# Matching a target density within crystals that contain aluminium

This search covers 10 crystals that contain aluminium. It looks for a density of 3.25 g/cm³, within 0.09 g/cm³. Each run is a PBE calculation in CP2K for a single candidate. The table lists the known mean atomic mass of each candidate.

```
candidate,structure,mean atomic mass (u)
AlBN2,P3m1,16.5
Al5GaSbP5,Cm,40.1
Y2ScAlO6,R3,34.6
AlIn4Sb5,Cm,109.5
AlGaSbAs,Pm,73.3
CaAl2GaAs,P3m1,47.7
AlSbO4,P6_3mc,35.5
ZrAl,Cmcm,59.1
Al3Cu,C2/m,36.1
LuAlO3,R32,50.0
```

Among crystals that contain aluminium, a higher mean atomic mass mostly goes with a higher density. Earlier results show this. The search uses it as a guide.

The search starts with Al3Cu. The calculated density is 3.96 g/cm³. Since the value is too high, AlBN2 follows. Its mean atomic mass of 16.5 u is lower. The calculation gives 3.28 g/cm³. This is the crystal looked for. The search concludes.